Crystals that contain molybdenum screened by volume per atom

Task: among 12 crystals that contain molybdenum, find one with a volume per atom of 14.1 Å³, within 0.6 Å³. The volume per atom is calculated one candidate at a time with vdW-DF-cx in SIESTA 5.4.2.

Known in advance, the mean atomic mass of each candidate is listed below:

| candidate | structure | mean atomic mass (u) |
|---|---|---|
| ZrMoCN | P3m1 | 53.3 |
| WMoSe6 | Amm2 | 94.2 |
| CrMoN2 | Pmm2 | 44.0 |
| VMo | Cmmm | 73.4 |
| Mo3Ge2Sn2C3 | P3m1 | 70.7 |
| Fe6CoMo | P-6m2 | 61.2 |
| WMo | Cmme | 139.9 |
| PtMoSe4 | P-6m2 | 101.2 |
| CoMo2 | Fmmm | 83.6 |
| WMoN2 | Pmm2 | 77.0 |
| TaMo2Te4Se2 | P3m1 | 115.7 |
| WMoS4 | P-3m1 | 68.0 |

Earlier results for crystals that contain molybdenum show that a higher mean atomic mass mostly goes with a larger volume per atom. This guides the choice.

1. The first candidate is Fe6CoMo. Its volume per atom comes out as 10.7 Å³.
2. Too low. A crystal with a higher mean atomic mass comes next: WMoN2, at 77.0 u. It gives 10.1 Å³.
3. The result for WMoN2 moved away from the target, against the rule of thumb. Mean atomic mass is not all that counts. To bring the value up, the next candidate has a higher mean atomic mass: PtMoSe4 (101.2 u). It returns 20.6 Å³.
4. Linear estimate from the last two results: a mean atomic mass near 86.2 u. Of the remaining candidates, CoMo2, at 83.6 u, comes nearest. Result: 13.6 Å³.

Done in four runs: this crystal is the one that was looked for.